At which pressure does the minimum direct gap of Ga2AsP (P3m1) reach 0.86 eV, within 0.01 eV? I answer this question with calculations using WC in Elk 10.4.9. The atomic positions and cell shapes are those obtained by an earlier relaxation with PBEsol. Calculations are available only at the following settings: 0, 1.5, 3 and 4.5 GPa.

At 0 GPa, the starting point, the result is 0.80 eV. I began at one end of the range of settings, and the result there was too low. All remaining candidates lie on the opposite side, so the second run uses 3 GPa. It gives 0.91 eV.

The straight line through the previous two results meets the target near 1.6 GPa. I chose 1.5 GPa as the closest setting and obtained 0.86 eV. This meets the target of 0.86 eV within the tolerance, which concludes the search.

All of the runs discussed so far appear in the table that follows, in the order in which I performed them.

```json
[
  {"pressure (GPa)": 0, "minimum direct gap (eV)": 0.80},
  {"pressure (GPa)": 3, "minimum direct gap (eV)": 0.91},
  {"pressure (GPa)": 1.5, "minimum direct gap (eV)": 0.86}
]
```